# Finding the biaxial strain in the (001) plane that sets the mean nearest-neighbour distance of PbTiO3 (P4mm)

The target is a mean nearest-neighbour distance of 1.999 Å for PbTiO3 (P4mm), with a tolerance of 0.002 Å. The biaxial strain in the (001) plane is varied, and each setting is calculated with PBEsol in Quantum ESPRESSO. Only the values 0, +1, +2 and +3 % can be sampled in the calculations.

A first run at +3 % yields 2.028 Å. The last value was too high. It is known that stretching a crystal usually moves its atoms apart. This points to +2 % as the next setting. The run gave 2.019 Å.

A straight line through the last two runs reaches the target at about −0.2 %. The nearest available setting is 0 %, which gives 1.998 Å. This result lies close enough to the target of 1.999 Å. The search stops after three runs.